This search concerns Ru5Si3 (Pbam). We want its density to come to 9.91 g/cm³, within 0.02 g/cm³, by choosing the pressure. Each setting is calculated with PBEsol in the unnamed code. Settings in between cannot be run. The allowed settings are -2, -1, 0, 0.3, 0.7, 1.5, 3, 5, 7.5 and 10 GPa.

The first run is at 0 GPa. It gives 9.60 g/cm³. The result so far is too low. We know that pressure raises the density. So the next run uses 0.7 GPa. It gives 9.62 g/cm³. The last two runs give a linear estimate of about 10.85 GPa. The nearest available setting is 10 GPa. There we get 9.92 g/cm³. This value is close enough to the target. No further runs are needed.

The following table summarizes each run from the steps above. Rows appear in the order of the calculations.

```
pressure (GPa)	density (g/cm³)
0	9.60
0.7	9.62
10	9.92
```